This section seeks the biaxial strain in the (0001) plane at which CeZr (R-3m) attains a volume per atom of 24.183 Å³, to within 0.020 Å³, using PBEsol as implemented in VASP. Calculations are available only at 0, +0.5, +1 and +1.5 %, so the answer can be given only in terms of these settings.

The search begins at 0 %, where the calculation yields 23.879 Å³.

The present value is too low. Given that stretching a crystal usually gives it more volume, the appropriate step is towards +1 %, and the run at that setting returned 24.172 Å³.

The result is thus within the tolerance, which concludes the search after two runs.